Screening crystals that contain titanium for a target density of states near the Fermi level

Which of 11 crystals that contain titanium has a density of states near the Fermi level of 0.35 states/eV per atom, within 0.03 states/eV per atom? I calculate the density of states near the Fermi level with PBEsol in GPAW 26.7.0, one candidate at a time. The table gives the volume per atom of each candidate, taken from earlier calculations.

| candidate | volume per atom (Å³) |
|---|---|
| TiTaC (R3m) | 13.3 |
| LaScTi2O6 (Cm) | 12.0 |
| TiCo3C (Pm-3m) | 10.3 |
| TiTa2 (P-3m1) | 17.3 |
| TiAlCo (P3m1) | 13.9 |
| ZrTi2NbSi4 (Pm) | 15.4 |
| TiTaWC3 (I4mm) | 10.4 |
| TiTaAlW (P4mm) | 16.2 |
| ScTiCu2 (P4/mmm) | 15.3 |
| TiTa3C4 (Pmmm) | 10.7 |
| Ba2TiTaO6 (Fm-3m) | 13.2 |

Earlier results for crystals that contain titanium show that those with a larger volume per atom mostly have a higher density of states near the Fermi level. I use this to choose the next candidate.

For TiTaC, the first candidate, the density of states near the Fermi level comes out as 0.67 states/eV per atom. Above the target. A crystal with a smaller volume per atom comes next, LaScTi2O6 with 12.0 Å³, giving 0.37 states/eV per atom. That matches the target of 0.35 states/eV per atom within the tolerance, and I stop after two runs.